The target is an effective hole mass of 2.12 mₑ for ScNbO4 (Cmmm), with a tolerance of 0.01 mₑ. Runs with PBEsol in VASP 6.6.1 are made at different values of the strain along [100] under uniaxial stress until it is met. The accessible settings are limited to -1.6, -0.8, 0, +0.8 and +1.6 %.

Starting at 0 %, the calculation returns 2.07 mₑ. Since the value is too low and one run gives no trend, a further run follows at +1.6 %. It gives 2.19 mₑ. The last two runs define a straight line that meets the target at roughly +0.67 %. The setting +0.8 % lies closest to this. It gives 2.12 mₑ. This meets the target of 2.12 mₑ within the tolerance. Three runs were needed in total.